### Search among crystals with the cubic perovskite structure that contain fluorine for a given static permittivity

The 10 candidates are crystals with the cubic perovskite structure that contain fluorine, and the aim is a static permittivity of 7.30 within 0.30. Calculations use PBEsol in VASP, one candidate per run.

The candidates and their minimum direct gap, taken from earlier calculations:

```
candidate	minimum direct gap (eV)
CsHgF3	2.604
CsCaF3	7.073
KMgF3	7.455
RbZnF3	5.102
KZnF3	5.445
BaLiF3	6.610
CsCdF3	4.336
RbMgF3	7.319
ZnTlF3	3.907
CsMgF3	6.879
```

Earlier results for crystals with the cubic perovskite structure that contain fluorine show that those with a larger minimum direct gap mostly have a lower static permittivity. This was used to guide the choice.

1. The first candidate is RbMgF3, with a static permittivity of 6.18.
2. Below target, so the next candidate has a smaller minimum direct gap: CsMgF3 at 6.879 eV, giving 7.24.

With this, a crystal matching the target of 7.30 is identified. The search ends here.